**Adjusting share of Al replaced by In to reach a target volume per atom for AlSb (zinc blende)**

At which share of Al replaced by In does the volume per atom of AlSb (zinc blende) come to 34.827 Å³ within 0.300 Å³? This was determined from a series of PBEsol calculations performed with Quantum ESPRESSO. Runs are available at 0, 25, 50, 75 and 100 % and at no other settings.

At 75 %, the calculated value is 33.108 Å³.

This is too low, and since a single run does not indicate which direction to take, a second run was performed at 100 %. It gives 34.670 Å³.

As this falls within the tolerance, the search stops, having taken two runs in total.